We looked for the biaxial strain in its plane at which the minimum direct gap of Al2NCl (single layer) comes to 2.73 eV, allowing a tolerance of 0.01 eV. Each run used PBE in GPAW 26.7.0 with local orbitals. Calculations are available only at the following settings: 0, +0.75, +1.5 and +3 %.

A first calculation at +1.5 % yields 2.78 eV. The value is above the target. With only one point the direction is not yet known, so we tried 0 % next and got 2.68 eV. A straight-line estimate through the last two runs lands at about +0.75 %. Since +0.75 % is the nearest available setting, that was run next, giving 2.73 eV. This is within the tolerance of the target, so the search stops here after three runs.